At which biaxial strain in the (10-10) plane does the band gap of Al2SbP (R3m) reach 1.04 eV, within 0.01 eV? HSE06 calculations in VASP answer this. All crystal structures are those relaxed with PBEsol before the present runs. Calculations are available only at -1.5, -1, -0.5 and 0 %.

The search begins at 0 % with a result of 1.13 eV.

A value above the target at the end of the range leaves only one direction open. The run with -0.5 % comes next and gives 1.11 eV.

Right direction, not far enough: the next run is at -1 %, giving 1.05 eV.

With this run the target of 1.04 eV is reached within the tolerance, after three runs in all.